Search among crystals of space group Pm for a set band gap

This entry records a search among 9 crystals of space group Pm for one with a band gap of 2.94 eV, within 0.09 eV. Candidates are calculated one after another with mBJ, using VASP. The crystal structures were relaxed beforehand with PBE. Known values of mean atomic mass for the candidates are as follows.

| candidate | mean atomic mass (u) |
|---|---|
| GaIn5As6 | 91.1 |
| MgCdGe2O4 | 43.2 |
| Zr3HfSi2N8 | 44.3 |
| GaIn5N6 | 60.7 |
| GaIn5P6 | 69.1 |
| Ba3SrZr4O12 | 52.8 |
| Ta3SbO10 | 58.9 |
| ScGa3In4N8 | 51.6 |
| Cd5HgSe3S3 | 91.3 |

Earlier results for crystals of space group Pm show that those with a higher mean atomic mass mostly have a smaller band gap, which guides the choice of candidate.

The first calculation, for ScGa3In4N8, gives a band gap of 1.55 eV. As the result is too low, the search moves to a lower mean atomic mass, choosing MgCdGe2O4 (43.2 u). This gives 2.91 eV. The search is complete after two runs, as this is the crystal sought.